**Selecting one of the crystals that contain scandium by its transverse speed of sound**

The question is which of 10 crystals that contain scandium has a transverse speed of sound of 4.00 km/s, within 0.07 km/s. I calculate the transverse speed of sound with MACE-MPA-0 in MACE, one candidate at a time. Earlier calculations give the volume per atom for each candidate, as follows.

```
candidate   structure  volume per atom (Å³)
ScAl3Cu2O8       R-3m                  10.3
Sc5CoSb3     P6_3/mcm                  21.3
LaSc2GaO6          R3                  12.3
ScNbO4         Pmc2_1                  11.5
Sc8AlInN10        P-1                  11.3
YScTi2O6        P-3m1                  12.3
Sc5In2N7         R-3m                  11.9
Sc2TiFeO6        Amm2                  17.1
Li2YScS4         C2/m                  19.3
ScInSiSnO7         P1                  13.5
```

Earlier results for crystals that contain scandium show that those with a larger volume per atom mostly have a lower transverse speed of sound. This relation guides the choice among the candidates.

The first candidate is YScTi2O6, with a transverse speed of sound of 3.51 km/s. Below the target, so next comes ScAl3Cu2O8, whose volume per atom is smaller at 10.3 Å³. It gives 3.97 km/s. This crystal meets the criterion, so I stopped after two runs.